Here the biaxial strain in the (110) plane is varied until the minimum direct gap of InAgI2 (I4/mcm) lies within 0.010 eV of 1.217 eV. Every run uses r2SCAN and the program VASP. We are restricted to the settings -1, 0, +1 and +2 %, since runs are possible at these and at no others.

The opening run is made at −1 %, and it returns 0.978 eV. With the first run made at a limit of the range and its value too low, settings on only one side are left for consideration. 0 % is selected next. The result is 1.054 eV. The straight line through the last pair of points crosses the target at about +2.1 %, so the next run is at +2 %, the nearest setting. It yields 1.219 eV. We are within the tolerance, so the search is complete.